At what biaxial strain in the plane normal to [001] does BaAg2GeS4 (I-42m) reach a band gap of 0.65 eV, within 0.02 eV? To find out, I run calculations with PBE in the unnamed code. The setup allows runs at -3, -2.25, -1.5, -0.75 and 0 %, with no settings in between or beyond these.

The first run, at 0 %, gives 0.55 eV. The value from the first run, taken at an end of the range, was too low. The settings left to try all lie on the same side of it. Of these, −1.5 % is next, with a result of 0.74 eV. From the last two runs, a linear estimate gives −0.79 %. The closest setting available is −0.75 %, and it gives 0.64 eV. With this result inside the tolerance, the search is complete after three runs.